I sought the biaxial strain in the (100) plane at which the maximum zone-centre phonon frequency without LO shift of ScAlN2 (Pna2_1) reaches 744.10 cm⁻¹ within 0.80 cm⁻¹, using PBEsol calculations in the unnamed code. Calculations can be carried out only at the following settings: -2.25, -1.5, -0.75 and 0 %.

My first run used 0 % and gave a value of 733.23 cm⁻¹. My first run, at an end of the range of settings, fell short of the target. With every remaining setting on one side of it, I continued with -0.75 % and obtained 738.73 cm⁻¹. The last two runs, joined by a straight line, point to about -1.48 %. At -1.5 %, the closest available setting, I obtained 744.02 cm⁻¹. The result agrees with the target within the tolerance, and the search was complete after three runs.